# Screening films with (001) faces that contain nitrogen for a target density of states near the Fermi level

This search covers 9 films with (001) faces that contain nitrogen. The target is a density of states near the Fermi level of 0.31 states/eV per atom, within 0.01 states/eV per atom. PBE calculations in VASP 6.6.1 are run for one candidate at a time.

The mean nearest-neighbour distance of each candidate is known from earlier calculations. The values are listed below.

```
candidate	crystal structure	film	mean nearest-neighbour distance (Å)
Zr2HfN3(001)	I4/mmm	13.8 Å	2.23
Fe2N(001)	Pbcn	4.7 Å	1.87
GdTiN2(001)	–	10 Å, Ti at the surface	2.06
HfN(001)	rock salt	11.3 Å	2.22
ZrN(001)	rock salt	13.8 Å	2.24
Nb3CN2(001)	Immm	9.5 Å	2.14
Zr2TiN3(001)	I4/mmm	13.5 Å	2.18
Hf3CN2(001)	I4/mmm	6.9 Å	2.23
TiNbN2(001)	I4_1/amd	4.3 Å	2.14
```

For films with (001) faces that contain nitrogen, earlier results link the mean nearest-neighbour distance and the density of states near the Fermi level. Where the mean nearest-neighbour distance is larger, the density of states near the Fermi level is mostly lower. This guides the selection.

1. First, Hf3CN2(001) is calculated. The result is 0.25 states/eV per atom.
2. Too low, so we move to a smaller mean nearest-neighbour distance. The candidate is HfN(001), at 2.22 Å. The calculation yields 0.31 states/eV per atom.

This crystal fulfils the target of 0.31 states/eV per atom. The search is complete.